Which of 10 crystals of space group Imm2 that contain arsenic has a band gap of 0.982 eV, within 0.060 eV? The band gap is calculated for one candidate at a time with PBE in Quantum ESPRESSO 7.5. Previous calculations supply the formation energy for all candidates. They are listed below.

\begin{tabular}{lr}
\hline
candidate & formation energy (eV/atom) \\
\hline
Al6GaSbAs6 & -0.41 \\
Al3AsP2 & -0.58 \\
In7AsP6 & -0.24 \\
Al2In3Sb3As2 & -0.18 \\
GaIn4AsP4 & -0.26 \\
Ga2In3Sb3As2 & -0.16 \\
Al6GaAs6P & -0.48 \\
AlGaInAs3 & -0.34 \\
Ga4InSb2As3 & -0.22 \\
Ga5Sb2As2P & -0.26 \\
\hline
\end{tabular}

Among crystals of space group Imm2 that contain arsenic, a higher formation energy has in earlier results mostly gone together with a smaller band gap. The search draws on this tendency. Starting with Ga2In3Sb3As2, we obtain 0.000 eV. The result falls short of the target. We therefore turn to Al6GaSbAs6, whose formation energy of -0.41 eV/atom is lower. Its value is 0.958 eV. With this result the target is met within the tolerance. This crystal is the answer, and the search took two runs.